Setting the change in volume per atom of BaZr2PbO6 (Amm2) by variation of pressure

A search was made for the pressure that brought the change in volume per atom of BaZr2PbO6 (Amm2) to -3.95 %, within 0.20 %, using calculations with PET-OMAD-S in UPET 0.3.1. The calculations were restricted to 3, 6, 9 and 12 GPa, and no other settings were available.

The search began at 9 GPa, where the result was -5.52 %. This was lower than the target. A single result did not show in which direction to move, so the calculation was repeated at 3 GPa, which gave -2.06 %. From a linear estimate based on the last two runs, the target was expected at about 6.3 GPa. The next run, at 6 GPa, gave -3.88 %. This met the target of -3.95 % within the tolerance, and no further runs were made.